Among 11 crystals that contain sulfur, the aim is to find a crystal with a minimum direct gap of 2.33 eV, within 0.07 eV. Each candidate is calculated in turn, using r2SCAN in GPAW 26.7.0. These calculations start from structures relaxed in a preceding step with HSE06+D3. The following table lists the known mean atomic mass of each candidate.

| candidate | structure | mean atomic mass (u) |
|---|---|---|
| ZrS2 | CdI2 type | 52 |
| ZrS3 | P2_1/m | 47 |
| Ga2SeS | Cm | 63 |
| PdPt3S8 | R-3m | 79 |
| GaS | P6_3/mmc | 51 |
| PtS2 | CdI2 type | 86 |
| AlS | P6_3/mmc | 30 |
| GaS | R-3m | 51 |
| SiS2 | CdI2 type | 31 |
| CS2 | Cmce | 25 |
| MoS2 | P6_3/mmc | 53 |

The choice is guided by earlier results for crystals that contain sulfur, where the minimum direct gap is mostly smaller when the mean atomic mass is higher. Beginning with MoS2, the workflow obtains a minimum direct gap of 1.84 eV. This is too low, so the next candidate should have a lower mean atomic mass. The choice is ZrS3, whose mean atomic mass is 47 u, and it gives 1.53 eV. The result for ZrS3 moved away from the target, against the rule of thumb, which shows that mean atomic mass is not all that matters. The search continues. Since the result lies below the target, a crystal with a lower mean atomic mass is taken next: CS2, at 25 u, which gives 3.58 eV. From the last two points, a linear estimate suggests a mean atomic mass of roughly 38 u. The candidate nearest to this is SiS2, with 31 u, and its result is 2.37 eV. Since the result lies within the tolerance around the target of 2.33 eV, this crystal is the one sought, and the search is complete.